### Control of strain normal to the plane in KAgBr2 (P-3m1) by biaxial strain in the (0001) plane

For KAgBr2 (P-3m1), we seek the biaxial strain in the (0001) plane that yields a strain normal to the plane of -0.68 % to within 0.10 %, by means of PBEsol calculations in Quantum ESPRESSO 7.5. The settings considered here are limited to -1.5, -0.75, +0.75 and +1.5 %.

An initial run at -1.5 % yields 1.32 %. The result to date is too high. It is established that a crystal that is stretched in a plane usually gets thinner across it, so the search continues with -0.75 %, for which a value of 0.65 % is obtained.

A linear estimate based on the last two runs places the target near +0.74 %. The closest setting available is +0.75 %, which yields -0.63 %. The result agrees with -0.68 % to within the tolerance, so the search ends here, after three runs in total.